## Finding the biaxial strain in the (11-20) plane at which VInC2 (R3m) reaches a target volume per atom

We look for the biaxial strain in the (11-20) plane at which VInC2 (R3m) has a volume per atom of 14.4 Å³. A difference of 0.1 Å³ is allowed. The runs use PBE in CP2K. The available settings are 0, +1.5, +3 and +4.5 %. Runs at any other setting are not possible.

The first run, at +4.5 %, gives 15.0 Å³. From physics we know that stretching a crystal usually gives it more volume. The current value is too high, so we move to +3 %. The result is 14.7 Å³.

Fit a straight line to the last two points. It predicts the target at about +1.5 %. So we try +1.5 %, which gives 14.4 Å³. The result lies within the tolerance of the target value. We stop.